## Screening of crystals that contain titanium by elastic constant C33

Among 13 crystals that contain titanium, the aim is to find one whose elastic constant C33 equals 207 GPa to within 20 GPa. Candidates are calculated one after another with PBEsol in the unnamed plane-wave code. The table below lists the formation energy of every candidate, taken from earlier calculations.

| candidate | structure | formation energy (eV/atom) |
|---|---|---|
| TiNbSi | P3m1 | -0.1174 |
| TiMoCN | P4mm | -0.8074 |
| Li5TiAs2N | P4/mmm | -0.7475 |
| Ti4CN3 | P4/mmm | -1.6943 |
| TiNi6Si4 | P-6m2 | -0.6722 |
| Ti2Al3C4 | P6_3/mmc | -0.4324 |
| TiNbN2 | P4/nmm | -1.5436 |
| Ti2MoCN2 | P3m1 | -1.1966 |
| Ti2Si3C5 | P3m1 | -0.1635 |
| ZrTi2WGe4 | I-4m2 | -0.2681 |
| Ti2RuC | P6_3/mmc | -0.6163 |
| HfTiC2 | P4/mmm | -0.9005 |
| TiAlAg | I4mm | -0.2412 |

Within crystals that contain titanium, earlier results link a higher formation energy to a smaller value of elastic constant C33 in most cases. The candidates are chosen accordingly.

1. For Ti2Si3C5, the first candidate, the calculation gives 359 GPa.
2. To bring the value down, the next candidate is TiNbSi, with a higher formation energy of -0.1174 eV/atom. Its result is 210 GPa.

This crystal matches the target 207 GPa, so the search stops here after two runs.